Finding the right minimum direct gap among crystals of space group C2/m

We look for a minimum direct gap of 3.9 eV, within 0.1 eV, among 15 crystals of space group C2/m. The minimum direct gap is calculated with LDA in Quantum ESPRESSO, one candidate at a time.

Here is the formation energy of each candidate, as found in earlier calculations.

| candidate | formation energy (eV/atom) |
|---|---|
| YSc3In2N6 | -1.448 |
| LaYO3 | -3.822 |
| Ga2O3 | -2.195 |
| Y2Sc2InN5 | -1.728 |
| Sc2Al2InN5 | -1.471 |
| Sc2InN3 | -1.531 |
| Y6ScInN8 | -1.840 |
| Y6GaInN8 | -1.595 |
| AlGaO3 | -2.804 |
| SiGe4 | 0.007 |
| ScAlInN3 | -1.167 |
| LiNbO3 | -2.851 |
| MgV2O6 | -2.772 |
| AgBiO2 | -0.906 |
| Sc3AlIn2N6 | -1.331 |

Earlier results for crystals of space group C2/m show that those with a higher formation energy mostly have a smaller minimum direct gap. We use this to guide the choice.

1. First candidate: AlGaO3. Its minimum direct gap is 3.4 eV.
2. We are below the target. So we look for a lower formation energy. LiNbO3, at -2.851 eV/atom, gives 3.5 eV.
3. This is too low, so we go to a crystal with a lower formation energy. That is LaYO3, with -3.822 eV/atom. Its result is 3.9 eV.

This is the crystal we were looking for.